For Zn3Ge3P4F4 (Imm2), the density should reach 4.7 g/cm³, within 0.1 g/cm³. The task is to find the pressure at which this happens. Each run is a PBE calculation in VASP. We were limited to runs at 0, 1.5, 3 and 6 GPa.

The search begins at 1.5 GPa. Here the result is 4.0 g/cm³. So far the result is too low. Since pressure raises the density, the next setting should be 6 GPa. The run with 6 GPa gives 4.7 g/cm³. The target of 4.7 g/cm³ is met within the tolerance. The search took two runs.